**Which of the crystals that contain phosphorus has the wanted density of states near the Fermi level**

I search 14 crystals that contain phosphorus for a density of states near the Fermi level of 0.904 states/eV per atom, within 0.030 states/eV per atom. Each candidate gets its own rVV10 calculation in the unnamed plane-wave code. The table below lists the mean atomic mass of each candidate, which is already known.

<table>
<tr><th>candidate</th><th>structure</th><th>mean atomic mass (u)</th></tr>
<tr><td>Al2InP3</td><td>P3m1</td><td>43.6</td></tr>
<tr><td>Sb2P2S3</td><td>R-3m</td><td>57.4</td></tr>
<tr><td>MnFePBr</td><td>Pmm2</td><td>55.4</td></tr>
<tr><td>RePBr</td><td>P-6m2</td><td>99.0</td></tr>
<tr><td>MnPSe3</td><td>C2/m</td><td>64.6</td></tr>
<tr><td>CrPS3</td><td>C2/m</td><td>35.8</td></tr>
<tr><td>Fe2P2Se3S3</td><td>Cm</td><td>50.7</td></tr>
<tr><td>AlBP2</td><td>P3m1</td><td>24.9</td></tr>
<tr><td>TiInP2</td><td>P4/mmm</td><td>56.2</td></tr>
<tr><td>ScBP2</td><td>P-3m1</td><td>29.4</td></tr>
<tr><td>WMoP2Cl2</td><td>P-6m2</td><td>68.8</td></tr>
<tr><td>InSnPBr</td><td>R3m</td><td>86.1</td></tr>
<tr><td>MoPBr</td><td>P-6m2</td><td>68.9</td></tr>
<tr><td>CoPS3</td><td>C2/m</td><td>37.2</td></tr>
</table>

The choice follows a trend from earlier results for crystals that contain phosphorus: a higher mean atomic mass mostly comes with a higher density of states near the Fermi level.

MnPSe3 goes first, at 0.312 states/eV per atom.

That is too low, so I take a crystal with a higher mean atomic mass next: RePBr, whose mean atomic mass is 99.0 u. It gives 0.894 states/eV per atom.

That is within the tolerance, so this is the crystal the search was for.